Matching a desired volume per atom within a set of crystals that contain gallium

Among 13 crystals that contain gallium, one with a volume per atom of 16.158 Å³ (tolerance 0.500 Å³) is sought. Candidates are calculated one after the other with PBEsol in VASP 6.6.1. Each candidate's mean atomic mass, which is known beforehand, is given below.

| candidate | structure | mean atomic mass (u) |
|---|---|---|
| Sc2Al2GaN5 | C2/m | 28 |
| Ga5BSb2N4 | P3m1 | 55 |
| Ga6SbAs2P3 | P3m1 | 65 |
| Zn2GaSi | Heusler | 57 |
| YSc4AlGaN7 | Cm | 33 |
| Ga2AsN | P3m1 | 57 |
| Ga5AsP4 | R3m | 55 |
| AlGa3Pb2O8 | P1 | 56 |
| GaInN2 | P3m1 | 53 |
| Sc3AlGa2N6 | C2/m | 32 |
| Sc3AlGaBN6 | Cm | 27 |
| Ga2In2SbAs2P | Pmm2 | 84 |
| Sc3Al3Ga2P8 | Cmm2 | 38 |

Among crystals that contain gallium, a higher mean atomic mass has mostly gone together with a larger volume per atom in earlier results. The search uses this as a guide.

A first calculation, for Ga5BSb2N4, yields 14.968 Å³. That is below the target, so we choose Zn2GaSi, whose mean atomic mass of 57 u is higher. It gives 15.898 Å³. The search is complete after two runs, with this crystal as the result.